Using PET-MAD-S 1.6 in UPET 0.3.1, I looked for the strain along [001] under uniaxial stress that brings the mean nearest-neighbour distance of B2PN (P-4m2) to 1.7475 Å, to within 0.0004 Å. Keep in mind that we can run it at 0, +1.5, +3 and +4.5 %, and at no other setting.

Starting at 0 %, the result was 1.7450 Å. The value so far is too low. Since stretching a crystal usually moves its atoms apart, the next setting belongs on the side that corrects this, so I tried +3 %, which gives 1.7508 Å. A linear estimate from the last two runs gives about +1.3 %. The next run was therefore at +1.5 %, the nearest available setting, with a result of 1.7478 Å. That meets the target within the tolerance, so there was no need to go further. In all, the search used three runs.